Among 10 crystals of space group I-43m, which reaches a formation energy of -0.62 eV/atom to within 0.01 eV/atom? Calculations with GPAW at the PBEsol level, one crystal at a time, decide it. The volume per atom of each candidate is known from earlier calculations and listed below.

| candidate | volume per atom (Å³) |
|---|---|
| VTl3S4 | 25.6 |
| Na3PS4 | 20.7 |
| Na3SbSe4 | 25.3 |
| K3SbS4 | 28.0 |
| K3SbTe4 | 36.8 |
| Na3BiSe4 | 25.7 |
| VTl3Se4 | 27.9 |
| Na3AsS4 | 21.3 |
| Na3PSe4 | 23.7 |
| Na3AsSe4 | 24.2 |

Earlier results show that, for crystals of space group I-43m, the formation energy is mostly higher when the volume per atom is larger. This guides which candidate comes next.

For Na3SbSe4, the first candidate, the result is -0.71 eV/atom. Below the target, hence K3SbS4 next, whose volume per atom of 28.0 Å³ is larger. Result: -0.91 eV/atom. The result for K3SbS4 moved away from the target, against the rule of thumb, so the volume per atom is not all that counts. The search continues. Since the value is too low, we pick K3SbTe4 with its larger volume per atom (36.8 Å³) and obtain -0.62 eV/atom. The target, -0.62 eV/atom, is met within tolerance, so the search ends with this crystal after three runs.